This brief seeks the biaxial strain in the (10-10) plane that brings the density of ZnS (P6_3mc) to 4.138 g/cm³ within 0.006 g/cm³, using Stillinger-Weber in LAMMPS. Only the following settings can be calculated: -2, -1, 0, +1 and +2 %.

At 0 %, the first result is 4.096 g/cm³. With the result too low and given that stretching a crystal usually lowers its density, the search moves to -2 %: 4.156 g/cm³. From the last two runs, a linear estimate places the target at roughly -1.4 %. The run at -1 %, the nearest setting, yields 4.128 g/cm³. The search ends without a match. The target of 4.138 g/cm³ falls between the results for neighbouring settings -2 % and -1 %, yet both miss the tolerance. -1 % comes closest, with 4.128 g/cm³, and linear interpolation puts the target near -1.4 %.

All runs described above are listed below in the order in which they were carried out.

| strain (%) | density (g/cm³) |
|---|---|
| 0 | 4.096 |
| -2 | 4.156 |
| -1 | 4.128 |